# Finding the biaxial strain in the (001) plane that gives Ni2SiGe (Pmc2_1) the wanted in-plane stress

Here we search for the biaxial strain in the (001) plane that gives Ni2SiGe (Pmc2_1) an in-plane stress of 3.1 GPa, within 0.5 GPa. Each run is a calculation with PBEsol in GPAW. Only the settings -2.4, -1.2, +1.2 and +2.4 % can be used for the runs, so we have to pick from this list.

The first run, at +2.4 %, gives 5.7 GPa. The current result is too high. We can use what we know, namely that more stretching needs more tensile stress, to pick -1.2 % as the next setting. It gives -2.3 GPa. Following a straight line through the last two runs, the target should be at about +1.2 %. So we try +1.2 %, the nearest available setting, and get 3.0 GPa. We have hit the target of 3.1 GPa closely enough, so no more runs are needed. In total the search took three runs.